Calculations with PBEsol, performed with GPAW 26.7.0, are used to establish at which pressure the lattice parameter a of NiSi2 (fluorite) comes to 5.3559 Å within 0.0060 Å. The settings open to calculation are restricted to 0, 3, 6 and 9 GPa.

At 6 GPa, the first run yields 5.3382 Å.

Because the current result is too low and pressure usually shortens the lattice parameters, the search proceeds to 3 GPa. The value found there is 5.3678 Å. Between 3 GPa and 6 GPa, which are adjacent among the available settings, the result passes through the target of 5.3559 Å. Neither setting, however, gives a value within the tolerance. The nearest value, 5.3678 Å, is found at 3 GPa, and a straight line between the two results meets the target at about 4.2 GPa.